This problem asks for the pressure that brings the mean nearest-neighbour distance of InP (zinc blende) to 2.465 Å, within 0.003 Å. Each run is an LDA calculation in VASP 6.6.1. Runs are possible at 0, 2, 4 and 6 GPa, and at no intermediate or other setting.

A first run is made at 4 GPa. It gives 2.484 Å.

It is known that pressure usually brings the atoms closer together. As the value so far is too high, the next setting lies on the side this indicates, and the run at 6 GPa gives 2.466 Å. At 6 GPa, the value of 2.466 Å meets the target of 2.465 Å, and the search is complete after two runs.